Searching among crystals that contain germanium for a crystal with a chosen effective hole mass

This workflow searches 10 crystals that contain germanium for one whose effective hole mass equals 1.10 mₑ to within 0.05 mₑ, calculating candidates one after another with SCAN in VASP. Earlier calculations already provide the band gap for every candidate, and these values are collected in the following table.

```
candidate,structure,band gap (eV)
CsGeBr3,cubic perovskite,0.63
La6Ag2SiGeS14,P3,2.28
La3AgGeS7,P6_3,2.31
Si13Ge,R3,0.81
HfGeO4,P2_1/c,3.18
CsGeI2Br,P4/mmm,0.52
CsGeI3,cubic perovskite,0.48
TiGeSn2Se4S4,C2,1.29
SiGeSn2Se4S4,C2,2.11
Sc4Au4Ge3Sn,P-43m,0.48
```

Since, among crystals that contain germanium, the effective hole mass has mostly been larger where the band gap is larger, the workflow takes this into account when choosing the next candidate.

The first candidate is TiGeSn2Se4S4, whose effective hole mass comes out as 0.80 mₑ. This is too low, so the next candidate should have a larger band gap. The choice is SiGeSn2Se4S4, whose band gap is 2.11 eV, and it gives 0.81 mₑ. Since the result lies below the target, a crystal with a larger band gap is taken next: La3AgGeS7, at 2.31 eV, which gives 1.11 mₑ. Since the result lies within the tolerance around the target of 1.10 mₑ, this crystal is the one sought, and the search is complete.